We want to find the strain along [001] under uniaxial stress at which the maximum atomic spin moment of Fe2NiRu (P4/mmm) reaches 2.44 μB, within 0.01 μB. We answer this with calculations using RPBE in the unnamed code. Before these calculations, the structures had been relaxed with a different method, PBEsol. Only the following settings are possible for the runs: 0, +1, +2 and +3 %.

We begin with a run at 0 %. It gives 2.32 μB.

The search started at one end of the range, and the result was too low. That leaves only the settings on one side. I chose +1 % for the next run. The result was 2.35 μB.

We moved in the right direction but did not reach the target. So we continue to +3 %. The result is 2.43 μB.

That is close enough to the target of 2.44 μB. The search stops here.